## Searching crystals that contain zinc for a target band gap

We search 15 crystals that contain zinc for one with a band gap of 2.69 eV, within 0.10 eV, computing candidates one by one with rSCAN in GPAW. All crystal structures used here come from an earlier relaxation with PBEsol.

Below, every candidate appears with its known mean atomic mass.

```
candidate,structure,mean atomic mass (u)
ZnAg3,Cu3Au type,97.2
MgZnCdO3,P3m1,41.7
ZnS,wurtzite,48.7
MgZnCd2Te4,P3m1,103.1
Zn3Te2Se,P-3m1,88.4
MgZnSn2O6,R3,42.3
Zn4Te3Se,P-4m2,90.4
Mg3ZnO4,C2/m,25.3
Mg3ZnSe4,Pm-3m,56.8
ZnTe,wurtzite,96.5
ZnAg,R-3m,86.6
Zn2BeSeS2,P3m1,47.1
ZrZn2Al,P4/mmm,62.2
ZnCd2HgS4,Amm2,77.4
MgZnCd2S4,P3m1,55.3
```

For crystals that contain zinc, earlier results mostly pair a higher mean atomic mass with a smaller band gap. Candidates are picked with this in mind.

For ZnCd2HgS4, the first candidate, the result is 1.16 eV. Since the result falls short, the next pick has a lower mean atomic mass: Zn2BeSeS2 at 47.1 u, yielding 2.61 eV. That matches the target of 2.69 eV, and the search among crystals stops here.